Question: which of these 13 crystals of space group I-4m2 reaches a band gap of 2.379 eV, within 0.100 eV? I answer it by calculating candidates one by one with optB86b-vdW in VASP.

The table below shows the volume per atom for every candidate, taken from earlier calculations.

| candidate | volume per atom (Å³) |
|---|---|
| AlB2N3 | 7.4 |
| In5As4P | 28.4 |
| GeBi2Te2Se2 | 31.1 |
| AlGa2N3 | 11.2 |
| Cd5Se3S2 | 27.6 |
| MgScSe2I | 29.4 |
| Mg5Se3S2 | 24.9 |
| Hg5Se3S2 | 28.5 |
| Li2MgZrO4 | 9.9 |
| GaIn2Sb2P | 30.1 |
| TaAl2Ni | 14.6 |
| Zn5Se3S2 | 21.7 |
| GaPb | 25.8 |

Among crystals of space group I-4m2, a larger volume per atom has mostly gone with a smaller band gap in earlier results, and this guides my choice.

My first choice is Hg5Se3S2, which gives 0.000 eV. To bring the value up I need a smaller volume per atom, so I calculate TaAl2Ni (14.6 Å³) and find 0.000 eV. The value is too low, so the next candidate is Li2MgZrO4, with a smaller volume per atom of 9.9 Å³. It yields 3.133 eV. Linear estimate: a volume per atom of about 11.0 Å³. Among the remaining crystals AlGa2N3 is closest, with 11.2 Å³, and I find 2.380 eV. This crystal meets the requirement, and the search ends.